Calculations with LAK (VASP) are used to find the biaxial strain in the (0001) plane that brings the minimum direct gap of AlIn3O6 (R3) to 3.08 eV, within 0.02 eV. Crystal structures were relaxed beforehand with LDA. Calculations are available only at the following settings: -1.6, -0.8, 0, +0.8 and +1.6 %.

At 0 %, the initial calculation yields 3.02 eV. Too low. To determine the trend, a second run is made at +1.6 %, yielding 2.84 eV. From a straight line through the last two runs, the target lies at about −0.53 %. The run at −0.8 %, the closest available setting, gives 3.08 eV. The setting −0.8 % yields 3.08 eV, which satisfies the target of 3.08 eV. Three runs were needed.